The aim is to find the strain along [100] under uniaxial stress at which YNbGe2O8 (I-4) reaches a transverse strain of -0.656 %, to within 0.070 %. We use PBEsol calculations, run in VASP. Calculations are only available at the following settings: -2, -1, +1 and +2 %.

Our first run is at +1 % and gives -0.322 %.

With the value too high at this point, the physics helps: a crystal that is stretched in one direction usually shrinks across it. Following that, the next setting is +2 %, which gave -0.641 %. With that, the result is within the tolerance and the search is done.